Screening crystals that contain indium for a target formation energy

The search covers 9 crystals that contain indium. Sought: a formation energy of −0.403 eV/atom within 0.020 eV/atom, calculated with PET-MAD-S 1.6 in UPET, one candidate per run. Known mean nearest-neighbour distance per candidate, taken from previous calculations:

```
candidate          mean nearest-neighbour distance (Å)
Sc4InN5 (C2/m)                                   2.226
InPb2N (Cmcm)                                    2.620
GaInAsP (Pmm2)                                   2.459
AlIn2Sb2As (Pm)                                  2.634
Ga3In2BSb6 (P3m1)                                2.597
GaIn3Sb4 (Cm)                                    2.744
InCu3AuBi (P-6m2)                                2.610
Nb3In (Pm-3n)                                    2.738
Ga2In2AsP3 (Pmm2)                                2.439
```

The choice of candidate relies on earlier results for crystals that contain indium, in which a larger mean nearest-neighbour distance mostly came with a higher formation energy. Run 1: Sc4InN5. Result −1.763 eV/atom. Since the value is below the target, InCu3AuBi follows, with its larger mean nearest-neighbour distance of 2.610 Å. It gives 0.214 eV/atom. The last two results, joined by a straight line, place the target near a mean nearest-neighbour distance of 2.490 Å. Of the remaining candidates, GaInAsP (2.459 Å) is closest. Result −0.399 eV/atom. This crystal meets the target within tolerance, found after three runs. End of search.